Target: an effective electron mass of 0.851 mₑ, within 0.020 mₑ. Candidates: 11 crystals that contain zirconium. Method: optB88-vdW in CP2K, one candidate at a time. The crystal structures were relaxed with PBEsol before these calculations.

For each candidate, the band gap is known from earlier calculations. The table shows these values.

| candidate | structure | band gap (eV) |
|---|---|---|
| Rb4ZrSe4 | P-43m | 2.620 |
| ZrHfO4 | I-4m2 | 4.151 |
| ZrHfO4 | I4_1/a | 4.419 |
| ZrPbSeO2 | P4/mmm | 1.068 |
| ZrHf3O8 | I-42m | 4.578 |
| ZrSiC2 | R3m | 0.996 |
| ZrSiC2 | P3m1 | 0.623 |
| ZrHfO4 | Pc | 3.827 |
| ZrO2 | P4_2/nmc | 4.133 |
| Zr3HfO8 | I-42m | 4.258 |
| ZrSi5C6 | P3m1 | 0.721 |

For crystals that contain zirconium, earlier results link the two properties. Those with a larger band gap mostly have a larger effective electron mass. The next candidate is chosen on this basis. First we calculate ZrPbSeO2. The effective electron mass is 0.135 mₑ. The result is below the target. Next is ZrHf3O8, whose band gap is larger, at 4.578 eV. It gives 0.868 mₑ. This is the one that was looked for. The search stops after two runs.